Calculations with PBEsol, run in Quantum ESPRESSO 7.5, were used to find the pressure that brings the maximum zone-centre phonon frequency without LO shift of TiAl (P4/mmm) to 393.92 cm⁻¹, allowing a deviation of 4.00 cm⁻¹. For this question the available runs cover 0, 5, 10, 15 and 20 GPa only.

The opening run is made at 5 GPa and comes out at 334.76 cm⁻¹. This is too low, and since a single run does not show which way to go, a second one is made at 0 GPa, giving 308.90 cm⁻¹. By a linear estimate from the last two runs, the target should lie near 16.4 GPa. Using the closest available setting, 15 GPa, gives 374.53 cm⁻¹. Taking a straight line through the previous two runs, the target falls at about 19.4 GPa, and the closest setting that can be used, 20 GPa, produces 391.56 cm⁻¹. At 20 GPa the calculation gives 391.56 cm⁻¹, which is close enough to 393.92 cm⁻¹. In all, four runs were needed.

All runs from the steps above are collected in the table below, kept in the order in which they were done.

\begin{tabular}{lr}
\hline
pressure (GPa) & max. phonon at Γ, no LO shift (cm⁻¹) \\
\hline
5 & 334.76 \\
0 & 308.90 \\
15 & 374.53 \\
20 & 391.56 \\
\hline
\end{tabular}